Search among crystals that contain lanthanum for a specified bulk modulus

The aim is to find which of 9 crystals that contain lanthanum has a bulk modulus of 132.7 GPa, to within 2.0 GPa. The bulk modulus is calculated for one candidate at a time with MACE-MPA-0 in MACE. The candidates and their formation energy, as obtained in earlier calculations, are tabulated below.

| candidate | structure | formation energy (eV/atom) |
|---|---|---|
| LaSi6 | P4/nbm | -0.0314 |
| La2SnPbO6 | R-3 | -2.5272 |
| LaYCu2O4 | P2/m | -2.4809 |
| La5AlO9 | R3 | -3.4897 |
| LaLuSc2O6 | P-3m1 | -3.6635 |
| La2AgIrSb2 | R3m | -0.7743 |
| LaY3O6 | Pm | -3.6191 |
| KLaGeO4 | P4/nmm | -2.4651 |
| CaLaTa2O6 | Fm-3m | -2.9148 |

In earlier work on crystals that contain lanthanum, those with a higher formation energy were mostly found to have a lower bulk modulus. Candidates are picked with this in mind.

First to be calculated is LaLuSc2O6, with a bulk modulus of 143.9 GPa. The result lies above the target. The next choice, La5AlO9, has a higher formation energy of -3.4897 eV/atom and gives 103.1 GPa. This is too low, so a crystal with a lower formation energy comes next: LaY3O6, whose formation energy is -3.6191 eV/atom. It gives 124.0 GPa. No crystal meeting the requirement was identified. The results gathered so far, together with the selection rule, indicate a formation energy in the range -3.6635 eV/atom to -3.6191 eV/atom. There is no untried candidate in that range. Of the crystals examined, LaY3O6 came nearest, at 124.0 GPa.